The biaxial strain in the (10-10) plane is varied until the volume per atom of Ru7B3 (P6_3mc) comes to 11.421 Å³, within 0.020 Å³. The runs use PBEsol in VASP. The search is limited to the settings -2, -1, 0, +1 and +2 %, since runs are possible there and nowhere else.

The search starts at 0 %. The result is 11.187 Å³.

The current result is too low, and stretching a crystal usually gives it more volume. The search therefore continues with +1 %, which gives 11.305 Å³.

By a linear estimate from the last two runs, the target lies at about +2.0 %. The next run uses the nearest setting, +2 %, and gives 11.426 Å³.

That lies within the tolerance around the target of 11.421 Å³. The search stops here.